Tuning the volume per atom of BaTi2PbO6 (Amm2) through the strain along [001] under uniaxial stress

To find the strain along [001] under uniaxial stress for which the volume per atom of BaTi2PbO6 (Amm2) equals 13.34 Å³ within 0.02 Å³, we run a series of MACE-MPA-0 calculations in MACE. We can run calculations at -1.6, -0.8, 0, +0.8 and +1.6 %, and at no other settings.

The first run, at 0 %, gives 13.30 Å³. It is well established that stretching a crystal usually gives it more volume. With the current value too low, the sensible next choice is +0.8 %, and it yields 13.39 Å³. Settings 0 % and +0.8 % are neighbours, and the target of 13.34 Å³ lies between their results. Both are outside the tolerance, so the search ends here without success. Of the two, 0 % is closer, at 13.30 Å³. Joining the two results with a straight line suggests the target would be reached at about +0.36 %.